Calculations with PBE+D3(BJ) in GPAW are used to determine the biaxial strain in the (001) plane at which W4Se3S5 (Pm) reaches a density of 8.402 g/cm³, allowing a deviation of 0.020 g/cm³. Calculations are available only at 0, +1, +2 and +3 %, so the answer can be given only in terms of these settings.

A first calculation at 0 % gives a value of 8.543 g/cm³.

It is established that stretching a crystal usually lowers its density. As the value found up to this point is too high, the search continued at +2 %, where the calculation gave 8.271 g/cm³.

Drawing a straight line through the two most recent runs places the target at roughly +1.0 %, so the next run is made at the nearest available setting, +1 %, and gives 8.405 g/cm³.

This falls within the tolerance around the target of 8.402 g/cm³, so the search closes after three runs.